The aim is to find the share of Na replaced by Li at which NaCl (rock salt) has a volume per atom of 21.88 Å³, within 0.20 Å³. Each run is a rev-vdW-DF2 calculation in CP2K 2026.2. The search is limited to the settings 0, 25, 50, 75 and 100 %, since runs are possible there and nowhere else.

The first run, at 75 %, gives 18.48 Å³. Too low so far. To learn the direction, a second run is made at 50 %, giving 20.00 Å³.

Drawing a straight line through the last two results puts the target near 19 %. The next run is at 25 %, the nearest setting available, and gives 21.37 Å³. The target is still ahead in the same direction. The next run is at 0 %. It gives 22.62 Å³. No available setting meets the target. The neighbouring settings 0 % and 25 % give results on either side of 21.88 Å³, but both miss the tolerance. Closest is 25 %, at 21.37 Å³. Linear interpolation puts the target at about 15 %.